In5As3P2 (Imm2): setting the mean nearest-neighbour distance by biaxial strain in the (010) plane

We want to know at what biaxial strain in the (010) plane the mean nearest-neighbour distance of In5As3P2 (Imm2) comes to 2.6147 Å, give or take 0.0020 Å. To find out, we run PBE in the unnamed code. The settings we are able to run are -1, 0, +1 and +2 %, and no others.

At 0 %, our first calculation gives 2.6186 Å.

We know that stretching a crystal usually moves its atoms apart. With the current value too high, that points towards -1 %, and the run there gives 2.6085 Å.

The target of 2.6147 Å lies between the results for the neighbouring settings -1 % and 0 %, but neither result is within the tolerance. The closer of the two is 0 %, with 2.6186 Å. A straight line between the two results reaches 2.6147 Å at about -0.4 %.